## Search among crystals that contain oxygen for a given maximum zone-centre phonon frequency without LO shift

We search 14 crystals that contain oxygen for a maximum zone-centre phonon frequency without LO shift of 678.01 cm⁻¹, within 10.00 cm⁻¹. One candidate is calculated at a time, with SevenNet-l3i5 in SevenNet. Earlier calculations provide the bulk modulus for all candidates, as listed here.

<table>
<tr><th>candidate</th><th>structure</th><th>bulk modulus (GPa)</th></tr>
<tr><td>CaHf2O5</td><td>Cmcm</td><td>145.56</td></tr>
<tr><td>MgAl4CdO8</td><td>F-43m</td><td>183.23</td></tr>
<tr><td>Mg2TiGeO6</td><td>R3</td><td>164.90</td></tr>
<tr><td>Si2GeSnO8</td><td>Cmm2</td><td>223.83</td></tr>
<tr><td>LaIn3B4O12</td><td>R32</td><td>139.58</td></tr>
<tr><td>CaTi2GeO6</td><td>Fm-3m</td><td>190.52</td></tr>
<tr><td>La2ScO2</td><td>I4/mmm</td><td>34.12</td></tr>
<tr><td>HfSiGe2O8</td><td>P2</td><td>215.03</td></tr>
<tr><td>TaSbO5</td><td>C2/m</td><td>185.93</td></tr>
<tr><td>CaHfO2F2</td><td>R3m</td><td>124.72</td></tr>
<tr><td>SiGePb2O8</td><td>Pmmm</td><td>150.71</td></tr>
<tr><td>NaYSi2O6</td><td>P4/mmm</td><td>215.26</td></tr>
<tr><td>GaInFeO4</td><td>R3m</td><td>132.67</td></tr>
<tr><td>MgGa3InCdO8</td><td>R3m</td><td>149.80</td></tr>
</table>

The search relies on a rule for crystals that contain oxygen. From earlier results, those with a higher bulk modulus mostly show a higher maximum zone-centre phonon frequency without LO shift.

We start with HfSiGe2O8. It gives 791.54 cm⁻¹. Above the target, so we move to a lower bulk modulus. TaSbO5 has 185.93 GPa and gives 939.52 cm⁻¹. Against the rule of thumb, TaSbO5 moved away from the target. Other factors than bulk modulus matter too. We go on. To bring the result down toward the target, we choose a lower bulk modulus: CaHfO2F2 with 124.72 GPa, giving 655.56 cm⁻¹. By a straight line through the last two points, the target lies at a bulk modulus near 129.56 GPa. We pick GaInFeO4, with 132.67 GPa. It gives 575.50 cm⁻¹. The result for GaInFeO4 does not follow the rule of thumb. So bulk modulus does not explain everything. The search continues. Since that is too low, we pick a crystal with a higher bulk modulus, namely Mg2TiGeO6 at 164.90 GPa. It gives 676.16 cm⁻¹. This is the crystal the search looked for.